Find, among 9 crystals that contain fluorine, one with a band gap of 7.6 eV within 0.3 eV. Each candidate is calculated in turn with PBE+D3(BJ) in VASP. A separate method, PBE, was used to relax the structures first. The candidates, with their known mean atomic mass:

```
candidate          mean atomic mass (u)
AgGeF6 (P-1)                       36.8
CaF2 (Pmc2_1)                      26.0
KF (rock salt)                     29.0
AgSnF6 (P-1)                       42.6
SrCa2F6 (Immm)                     31.3
Ba4HCl4F3 (I-42m)                  62.4
AlF3 (ReO3 type)                   21.0
AgPbF6 (P-1)                       53.6
AlF3 (R-3c)                        21.0
```

Earlier results for crystals that contain fluorine show mean atomic mass and band gap mostly moving in opposite directions: a higher mean atomic mass, a smaller band gap. The next candidate is chosen accordingly. Calculating AgPbF6 first yields a band gap of 0.0 eV. This is too low, so a crystal with a lower mean atomic mass comes next: AlF3 (ReO3 type), with a mean atomic mass of 21.0 u. It gives 7.5 eV. The search ends here: this crystal is the one sought, after two runs.